We look for a crystal among 11 crystals that contain magnesium with a density of 2.7 g/cm³, to within 0.1 g/cm³. Each run covers one candidate, with PBEsol in CP2K. Known mean atomic masses of the candidates:

```json
[
  {"candidate": "Mg2ZrHfO6 (I4/m)", "mean atomic mass (u)": 41.4},
  {"candidate": "Mg2Sn (antifluorite)", "mean atomic mass (u)": 55.8},
  {"candidate": "LiMg2Sc3In2 (P-4m2)", "mean atomic mass (u)": 52.5},
  {"candidate": "LaMg (CsCl type)", "mean atomic mass (u)": 81.6},
  {"candidate": "Ca2MgPd2 (Immm)", "mean atomic mass (u)": 63.5},
  {"candidate": "MgSiS3 (R-3)", "mean atomic mass (u)": 29.7},
  {"candidate": "Mg2Si (antifluorite)", "mean atomic mass (u)": 25.6},
  {"candidate": "MgIn4P4O (P-43m)", "mean atomic mass (u)": 62.3},
  {"candidate": "MgZnS2 (P-4m2)", "mean atomic mass (u)": 38.5},
  {"candidate": "MgZn2CdS4 (P3m1)", "mean atomic mass (u)": 49.5},
  {"candidate": "MgAlMo4 (C2/m)", "mean atomic mass (u)": 72.5}
]
```

For crystals that contain magnesium, earlier results link a higher mean atomic mass mostly to a higher density. The next candidate is chosen accordingly.

We start with MgZnS2. Its density comes out as 3.0 g/cm³.

Above target. The next candidate, MgSiS3, has a lower mean atomic mass of 29.7 u and gives 2.7 g/cm³.

This crystal is therefore the one looked for. Search complete after two runs.